The aim is to find, among 9 crystals that contain sulfur, one with a density of 3.47 g/cm³, to within 0.10 g/cm³. Candidates are calculated one after another with PET-MAD-S 1.6, using UPET. The mean atomic mass of each candidate is already known and is listed below.

\begin{tabular}{lrr}
\hline
candidate & structure & mean atomic mass (u) \\
\hline
MgCd2S3 & P6\_3mc & 58 \\
Na2Mg2CS & P4mm & 23 \\
AgPS3 & C2/m & 47 \\
Hf2SeSF4 & P4/mmm & 68 \\
ZnAlInS4 & R3m & 48 \\
CdSn4Te3S2 & I4mm & 103 \\
HfPbSO2 & P4/mmm & 90 \\
Zn3Cd5Se4S4 & Cm & 75 \\
CaAg2S2 & P-3m1 & 64 \\
\hline
\end{tabular}

To choose among the candidates, we use what earlier results show for crystals that contain sulfur: a higher mean atomic mass mostly comes with a higher density.

Candidate 1 is CaAg2S2. The calculation gives 5.10 g/cm³.

The result is too high. We move to a crystal with a lower mean atomic mass, AgPS3 (47 u), which gives 3.53 g/cm³.

The result is within the tolerance. This is the crystal we were searching for.